I searched 12 crystals that contain iodine for a band gap of 2.09 eV, allowing 0.08 eV either way, calculating one candidate at a time with PBE+D3(BJ) in GPAW 26.7.0. From earlier calculations I already have the volume per atom of every candidate. They are listed here:

```json
[
  {"candidate": "Zr2I3Br3 (Pm)", "volume per atom (Å³)": 33.7},
  {"candidate": "SbSI (P2_1/m)", "volume per atom (Å³)": 31.6},
  {"candidate": "CdI2 (P6_3mc)", "volume per atom (Å³)": 35.4},
  {"candidate": "BiTeI (P3m1)", "volume per atom (Å³)": 37.0},
  {"candidate": "CdPbI4 (P2/m)", "volume per atom (Å³)": 38.6},
  {"candidate": "NbSbAs2I2 (P-6m2)", "volume per atom (Å³)": 28.0},
  {"candidate": "ZnAl2P2I2 (Fmm2)", "volume per atom (Å³)": 26.6},
  {"candidate": "ZrIN (Pmmn)", "volume per atom (Å³)": 23.8},
  {"candidate": "W4As3Te2I3 (Pm)", "volume per atom (Å³)": 23.0},
  {"candidate": "WMoAs2I2 (Pm)", "volume per atom (Å³)": 22.4},
  {"candidate": "CaZrI2O2 (P4mm)", "volume per atom (Å³)": 21.9},
  {"candidate": "Cu2SbI (P3m1)", "volume per atom (Å³)": 25.6}
]
```

The choice of candidates follows earlier results for crystals that contain iodine: there, those whose volume per atom is larger mostly have a band gap that is larger as well.

First I calculated BiTeI and got 1.12 eV. The value lies below the target, so I went on to CdPbI4, whose volume per atom is larger (38.6 Å³). It gave 2.04 eV. The value is close enough to 2.09 eV, so this crystal is the one I wanted, found after two runs.